### Volume per atom of V3Si (Pm-3n) as a function of pressure

Calculations with PBEsol in the unnamed code are used to identify the pressure that brings the volume per atom of V3Si (Pm-3n) to 12.45 Å³, within 0.02 Å³. Calculations can be performed only at the following settings: 0, 0.7, 1.8, 4.2 and 60 GPa.

At 0.7 GPa, the first run produces a value of 12.52 Å³.
It is known that pressure lowers the volume per atom. As the value at this stage is too high, the search proceeds to 4.2 GPa, which gives 12.32 Å³.
Drawing a straight line through the two most recent runs gives an estimate of about 1.93 GPa. Of the available settings, 1.8 GPa lies nearest, and the run there gives 12.46 Å³.
The target of 12.45 Å³ is met at 1.8 GPa, where the result is 12.46 Å³. In all, three runs were made.

The table that follows lists each run in the order in which it was made.

| pressure (GPa) | volume per atom (Å³) |
|---|---|
| 0.7 | 12.52 |
| 4.2 | 12.32 |
| 1.8 | 12.46 |